## Tuning the mean nearest-neighbour distance of Fe3Co5 (Amm2) by share of Co replaced by Ni

This workflow looks for the share of Co replaced by Ni that brings the mean nearest-neighbour distance of Fe3Co5 (Amm2) to 2.5067 Å, allowing a deviation of 0.0004 Å, and answers the question with EAM calculations in LAMMPS. Runs are possible only at the following settings: 0, 20, 60, 80 and 100 %.

The search begins at 20 %, where the calculation gives 2.5058 Å. The value lies below the target. Since one run alone does not reveal the direction, a second run is made at 60 %, which gives 2.4973 Å.

The previous step went in the wrong direction, so the workflow turns to 0 %, on the opposite side, where it obtains 2.5068 Å. The value is close enough to the target, and the workflow ends the search at this point.